We want the biaxial strain in the (110) plane that brings the maximum zone-centre phonon frequency without LO shift of GaAs (zinc blende) to 244.8 cm⁻¹, to within 0.7 cm⁻¹. Calculations with MACE-MPA-0 in MACE are used to find it. The available settings are -1.5, -0.75, 0, +0.75 and +1.5 %. Calculations at any other setting cannot be requested.

A first run at 0 % yields 247.5 cm⁻¹. The result lies above the target. A second run at +0.75 % is needed to find the direction, and it gives 244.7 cm⁻¹. This meets the target within the tolerance, and the search is complete after two runs. An interpolation between the runs puts the exact value of 244.8 cm⁻¹ at about +0.723 %.